## Target minimum direct gap search in crystals that contain tin

Sought here is a crystal among 13 crystals that contain tin with a minimum direct gap of 2.06 eV, within 0.09 eV. Values come from r2SCAN in VASP 6.6.1, one candidate at a time. Before the calculations, each structure was relaxed with r2SCAN+rVV10.

Listed below: the known mean atomic mass of all candidates.

| candidate | mean atomic mass (u) |
|---|---|
| GeSnSb4Te8 (C2/m) | 121 |
| GeSn3O4 (Cm) | 62 |
| ZnSnO2 (P4mm) | 54 |
| SnSe (Pnma) | 99 |
| TaSn2BiO6 (Pmm2) | 72 |
| SnPbSe2 (Amm2) | 121 |
| MgSnS2 (P4/nmm) | 52 |
| Ca2GeSnF8 (P4mm) | 35 |
| Sn2TeSe (Pmn2_1) | 111 |
| SiSnC2 (P-6m2) | 43 |
| Sn2OF2 (C2/m) | 58 |
| SnBiSbTe4 (C2/m) | 137 |
| MgSnO2 (P4/nmm) | 44 |

Among crystals that contain tin, earlier results show that a higher mean atomic mass mostly goes with a smaller minimum direct gap, and the choice follows this.

For SnPbSe2, the first candidate, the minimum direct gap is 0.83 eV. Since the result falls short of the target, TaSn2BiO6 follows, with a lower mean atomic mass of 72 u, and yields 1.98 eV. With a result matching 2.06 eV, this crystal is the one looked for. It took two runs.